For CoNiSi4 (C2/m), the biaxial strain in the (001) plane is sought at which the strain normal to the plane equals 0.779 % within a tolerance of 0.200 %. The calculations are done with PBEsol in VASP 6.6.1. Calculations can be carried out only at the following settings: -1.5, -0.75, +0.75 and +1.5 %.

The first run, at +0.75 %, gives −0.741 %. The result so far is too low, and since a crystal that is stretched in a plane usually gets thinner across it, the setting −1.5 % is the appropriate next step. It gives 1.530 %. A straight line through the last two runs reaches the target at about −0.76 %. The nearest available setting is −0.75 %, which gives 0.768 %. The result agrees with the target of 0.779 % within the tolerance, so the search is complete after three runs.